This entry records a search among 14 crystals that contain aluminium for an elastic constant C11 of 411 GPa, within 10 GPa. I run PBEsol in GPAW 26.7.0 for one candidate at a time. The formation energy of each candidate is known from earlier calculations:

```
candidate,structure,formation energy (eV/atom)
AlCuTe2,R-3m,-0.16
AlInBiP,P3m1,-0.07
AlPbS2F,P4/mmm,-1.41
Al2CoRu,Heusler,-0.62
Al6AsP5,P3m1,-0.55
Al2CuRh,P4/mmm,-0.64
AlIn4SbP4,I-4,-0.24
ScAl3O6,R3,-3.16
Al4CN2O,I-42m,-1.32
CaAlAsO,P6_3mc,-1.86
TiTaAl2,P4/mmm,-0.32
Al2TeC,R3m,0.08
MgAl4PbO8,F-43m,-2.58
NaAlGe,half-Heusler,-0.03
```

The choice is guided by earlier results for crystals that contain aluminium, where a higher formation energy has mostly come with a lower elastic constant C11.

I start with NaAlGe, which gives 105 GPa. To bring the value up I go to a lower formation energy: ScAl3O6 at -3.16 eV/atom gives 410 GPa. So this is the one, found after two runs.